AlGa3O6 (Cm): finding the biaxial strain in the (010) plane that gives the wanted band gap

Question: at which biaxial strain in the (010) plane does the band gap of AlGa3O6 (Cm) reach 2.51 eV, within 0.02 eV? Calculations with PBEsol in Quantum ESPRESSO are used to find out. Calculations are limited to -1, 0, +1 and +2 %.

At 0 % the result is 2.65 eV. Too high so far, and one run does not show which way to go. A second run at +2 % gives 2.39 eV. Straight-line estimate: +1.1 %. The run at +1 %, nearest to it, yields 2.52 eV. Close enough to 2.51 eV. Stopped after three runs.